Using optB88-vdW in SIESTA, the pressure was adjusted from run to run to bring the lattice parameter c of NbCl4 (C2/m) to 8.14 Å, within 0.01 Å. The available settings are limited to 0, 0.5, 1 and 2 GPa.

A first calculation at 0 GPa returns 8.19 Å.

The value so far is too high. Since pressure usually shortens the lattice parameters, the next run used 0.5 GPa, which gave 8.15 Å. The value is accepted, being within the tolerance, and the search ends.